## Which of the crystals that contain antimony comes closest to a target minimum direct gap

To find a crystal among 15 crystals that contain antimony with a minimum direct gap of 2.76 eV (within 0.09 eV), I calculated candidates one at a time using r2SCAN in the unnamed code.

Here is the volume per atom for each candidate, taken from earlier calculations:

| candidate | volume per atom (Å³) |
|---|---|
| InAlSb2 (I-42d) | 32.123 |
| ZnSnSbAs (R3m) | 28.300 |
| ScPb2SbO6 (P4/mmm) | 13.379 |
| NaSbSe2 (R-3m) | 25.839 |
| Al4In4Sb3AsP4 (R3m) | 26.643 |
| B3Sb2P (P3m1) | 15.921 |
| Al6SbAsP4 (Cm) | 22.216 |
| Al7Sb3As4 (R3m) | 25.615 |
| CuSbS2 (Pnma) | 20.990 |
| AlGa2InSb4 (Pmm2) | 30.503 |
| SrBiSbO6 (P312) | 15.274 |
| Al2GaBiSb4 (P-4m2) | 32.489 |
| AlGa2In3Sb6 (Cm) | 32.027 |
| ZnAlSbTe (R3m) | 29.037 |
| In6SbAs3P2 (P31m) | 28.516 |

The choice is guided by a trend seen in earlier results for crystals that contain antimony: a larger volume per atom mostly goes with a smaller minimum direct gap.

1. I began with InAlSb2 and got a minimum direct gap of 1.01 eV.
2. That is too low, so a crystal with a smaller volume per atom comes next: B3Sb2P, whose volume per atom is 15.921 Å³. It gives 1.13 eV.
3. With the last result too low, ScPb2SbO6 follows (volume per atom 13.379 Å³, which is smaller), and it gives 2.77 eV.

It falls within the tolerance, so the crystal has been found.